A screen of crystals that contain germanium by estimated Vickers hardness

We look for a crystal with an estimated Vickers hardness of 4.59 GPa, allowing 0.40 GPa, among 11 crystals that contain germanium. One candidate at a time is calculated with PBEsol in the unnamed plane-wave code. The following table collects the formation energy of the candidates from earlier calculations.

| candidate | structure | formation energy (eV/atom) |
|---|---|---|
| Si5Ge6Sn | C2 | 0.037 |
| GeSn2C | P6_3mc | 0.654 |
| Ge11Sn | P3m1 | 0.038 |
| SiGeSn4N8 | Pm | -0.018 |
| Ge3Sn2C | P3m1 | 0.414 |
| SiGe5N8 | I-4 | -0.276 |
| Si9Ge2Sn | P31m | 0.057 |
| SiGe3 | P-4m2 | 0.010 |
| Si3Ge3N8 | R-3m | -0.547 |
| SiGe7 | Pmn2_1 | 0.024 |
| Si5Ge7Sn2 | Imm2 | 0.049 |

For crystals that contain germanium, previous results suggest a simple guide: where the formation energy is higher, the estimated Vickers hardness is mostly lower. The candidates are picked with this in mind.

For SiGe3, the first candidate, the calculated estimated Vickers hardness is 8.03 GPa. The value is too high. A higher formation energy should help, so Si9Ge2Sn (0.057 eV/atom) is next. Its result is 8.24 GPa. Contrary to the rule of thumb, Si9Ge2Sn takes the value further from the target. Clearly the formation energy is not the only factor, and we go on. Since the result lies above the target, we turn to a crystal with a higher formation energy. This is Ge3Sn2C, at 0.414 eV/atom, and it gives 5.70 GPa. The last two points, on a straight line, reach the target at a formation energy near 0.570 eV/atom. The nearest candidate still untried is GeSn2C (0.654 eV/atom), which gives 4.78 GPa. That is within the tolerance of the target, and this crystal is the one we wanted.